ThBi (R-3m): matching a target transverse strain by adjusting the strain along [0001] under uniaxial stress

Using the unnamed code with PBEsol, we search for the strain along [0001] under uniaxial stress at which ThBi (R-3m) has a transverse strain of 1.1 %, to within 0.1 %. Runs can be done at -2, -1, +1 and +2 %, but not at any setting in between or beyond.

The first run, at -1 %, gives 0.5 %.

Physics helps here: a crystal that is stretched in one direction usually shrinks across it. As the current value is too low, we move to -2 %. The result is 1.1 %. This result is close enough, so no further runs are needed.